## Adjusting biaxial strain in the (0001) plane to reach a chosen strain normal to the plane in Co3RuSi4 (R3)

Goal: a strain normal to the plane of -0.78 % (within 0.20 %) for Co3RuSi4 (R3), to be reached by adjusting the biaxial strain in the (0001) plane. All runs used PBE in the unnamed code. Settings available for the runs: -2, -1, +1 and +2 %. Nothing in between could be run.

A first calculation at +2 % gave -1.53 %. So far the result was too low. It is known that a crystal that is stretched in a plane usually gets thinner across it. On that basis -1 % was chosen next. It gave 0.80 %. A linear estimate placed the target at about +1.0 %. The run was made at +1 % instead, as the nearest possible setting, and gave -0.77 %. That met the target within the tolerance. The search was closed after three runs.